For LiSiNO (Pca2_1), the strain along [010] under uniaxial stress is varied until the minimum direct gap reaches 5.64 eV within 0.01 eV. Each run is a PBE calculation in VASP. The data set covers -3.6, -2.4, -1.2 and 0 % and no intermediate settings.

First, at -1.2 %: 5.53 eV. At this point the value is too low. To find out which way to go, a run at -3.6 % is added, and it gives 5.66 eV. Since the results at -3.6 % and -1.2 % bracket the target, -2.4 % is tried next and gives 5.60 eV. No setting meets the tolerance. The target of 5.64 eV lies between the results for -3.6 % and -2.4 %, which are neighbouring settings, but neither is close enough. The closer one is -3.6 %, with 5.66 eV. A straight line between the two results reaches the target at about -3.2 %.